Using r2SCAN in the unnamed plane-wave code, we will search for the pressure at which the shortest interatomic distance of LaAlO3 (R-3c) comes to 1.810 Å, allowing a deviation of 0.005 Å. You cannot pick any value you like here. Runs are possible at 0, 18, 30 and 45 GPa, and at no other settings.

The first calculation, at 0 GPa, gives 1.902 Å. So far the value is too high. Since pressure usually brings the atoms closer together, the next setting should lie on the side this points to, so we try 18 GPa. It gives 1.849 Å. A straight line through the last two runs reaches the target at about 31 GPa. The nearest available setting is 30 GPa, which gives 1.824 Å. Since the last step helped but did not go far enough, we continue to 45 GPa, which yields 1.799 Å. Neighbouring settings 30 GPa and 45 GPa bracket the target of 1.810 Å, yet neither comes within the tolerance, so no setting works here. Of the two, 45 GPa comes closest, giving 1.799 Å. Drawing a straight line between the two results, we would reach the target at about 38 GPa.

Below, each run from the steps above appears once, in the same order as in the text.

```
pressure (GPa)  shortest distance (Å)
0                               1.902
18                              1.849
30                              1.824
45                              1.799
```